Which of 13 crystals of space group Cmmm that contain manganese has a longitudinal speed of sound of 6.253 km/s, within 0.200 km/s? We answer this by calculating candidates one by one with PET-OMat-S in UPET 0.3.1.

We already know the mean atomic mass of every candidate, as the table below shows.

| candidate | mean atomic mass (u) |
|---|---|
| HfMnGa2 | 93.22 |
| MnFe2Co | 56.39 |
| MnIr5 | 169.34 |
| MnZn6 | 63.89 |
| Mn3Co2NiGe6 | 64.76 |
| MnNi7 | 58.22 |
| Mn3Co2RuGe6 | 68.29 |
| VMnO4 | 28.31 |
| MnSiO4 | 24.50 |
| MnFe7 | 55.73 |
| TiMnO4 | 27.80 |
| MnPd7 | 99.98 |
| V3Mn | 51.94 |

Earlier results for crystals of space group Cmmm that contain manganese show that those with a higher mean atomic mass mostly have a lower longitudinal speed of sound. This guides the choice of the next candidate.

1. For MnIr5, the first candidate, the result is 4.952 km/s.
2. The result is too low. Following the rule of thumb, we pick MnPd7, which has a lower mean atomic mass of 99.98 u, and obtain 4.228 km/s.
3. Contrary to the rule of thumb, MnPd7 takes us further from the target. The mean atomic mass alone does not decide the outcome. Since the result is too low, we move to V3Mn, whose mean atomic mass of 51.94 u is lower. Its result is 6.232 km/s.

It matches the target of 6.253 km/s, and the search stops with this crystal.